## Finding a suitable volume per atom among crystals of space group P4/mmm

We have 12 crystals of space group P4/mmm and want one with a volume per atom of 16.805 Å³, within 0.200 Å³. The volume per atom is calculated for one candidate at a time, with HSE06 using the unnamed code. For each candidate we already know the mean atomic mass, as the following table shows.

```
candidate  mean atomic mass (u)
NiAu2Sn                  142.84
TaNbB2                    73.87
Ca2Ti2O5                  28.43
Al3Rh2Ru                  64.64
AlRu3Mo2                  87.02
Ga2Ru                     80.17
SrCdO2                    58.01
CdHgO2                    86.25
HfInN2                    80.33
InNi2Au                  107.29
Ca2Cr2O5                  29.35
HfTi2NbN4                 52.89
```

The choice is guided by earlier results for crystals of space group P4/mmm. In these, a higher mean atomic mass mostly comes with a larger volume per atom. First we calculate HfInN2 and obtain 12.319 Å³. Below the target: a higher mean atomic mass is needed, and NiAu2Sn, at 142.84 u, gives 16.705 Å³. That is close enough to 16.805 Å³, and the search ends with this crystal.